The task is to find, among 10 crystals that contain germanium, one whose formation energy equals -2.15 eV/atom within 0.07 eV/atom. Each candidate is calculated in turn with VASP at the PBE+U level.

In the following table, the volume per atom known from earlier calculations is shown for each candidate.

\begin{tabular}{lr}
\hline
candidate & volume per atom (Å³) \\
\hline
Ba3FeGe5O14 (P1) & 15.09 \\
CoAgGe2O6 (C2/c) & 12.43 \\
Cd2FeGe2O7 (P-42\_1m) & 14.21 \\
BaEuGe4P4 (P4\_2mc) & 24.46 \\
MgNiGeO4 (Imma) & 10.63 \\
Eu3Ir4Ge4 (I-43m) & 21.12 \\
FePtGe2O6 (Cmmm) & 10.83 \\
Gd2AgGe3 (Fmmm) & 21.96 \\
MnAgGe2O6 (P2) & 16.18 \\
LaNiGe2O7 (Cmme) & 12.58 \\
\hline
\end{tabular}

For crystals that contain germanium, a higher formation energy has mostly been found together with a larger volume per atom in earlier results, and candidates are chosen on this basis.

1. The first crystal calculated is Eu3Ir4Ge4, with a formation energy of -0.64 eV/atom.
2. As the value lies above the target, FePtGe2O6 is selected, having a smaller volume per atom of 10.83 Å³. It gives -1.65 eV/atom.
3. Too high a value calls for a smaller volume per atom, and MgNiGeO4, with 10.63 Å³, is calculated next, yielding -2.19 eV/atom.

The search is ended here, since this crystal is the one sought. It was found after three runs.